From 10 films with (110) faces, a crystal is to be identified whose ionisation energy is 6.057 eV, within 0.060 eV. The ionisation energy is obtained one candidate at a time from HSE06@PBE calculations in GPAW. The structures entering these calculations were taken from an earlier relaxation with r2SCAN.

For each candidate, the band gap has already been calculated. The values are as follows.

```
candidate	crystal structure	film	band gap (eV)
SnSeS(110)	Imma	5.3 Å	1.86
Pb2TeSe(110)	P4mm	6.3 Å	1.47
BN(110)	zinc blende	15.3 Å	4.00
LiCl(110)	rock salt	3.6 Å	6.46
BeSe(110)	zinc blende	9.2 Å	3.11
RbNaF2(110)	P4/mmm	7.9 Å	6.33
Cd3TeSe2(110)	Cmc2_1	8.7 Å	2.20
TaRhO4(110)	I4_1md	9.5 Å	2.18
Mg2SeS(110)	P4/mmm	13.3 Å	3.24
CdGeP2(110)	I-42d	4.0 Å	1.87
```

Since earlier results for films with (110) faces show that a larger band gap mostly accompanies a higher ionisation energy, this relation serves as a guide in choosing among the candidates.

The search begins with RbNaF2(110). Its ionisation energy is calculated to be 7.171 eV.

To lower the result, the search moves to a smaller band gap: Mg2SeS(110), with 3.24 eV, gives 6.023 eV.

The result matches the target of 6.057 eV within the tolerance, so this crystal is the one looked for, found after two runs.